The aim here is to find the biaxial strain in the (100) plane at which the mean nearest-neighbour distance of PtSnS4 (C2/m) reaches 2.4376 Å within 0.0010 Å, using PBE+D3(BJ) calculations in VASP 6.6.1. Runs are available at -2, -1, 0, +1 and +2 % and at no other settings, which means the setting in question can only be one of these.

At 0 %, the first value obtained is 2.4265 Å. It is known that stretching a crystal usually moves its atoms apart. With the current value too low, this pointed the search toward +2 %, and the run there gave 2.4382 Å. That is close enough to 2.4376 Å to fall within the tolerance, and no further runs were needed. By interpolation between the runs, exactly 2.4376 Å would fall at about +1.90 %.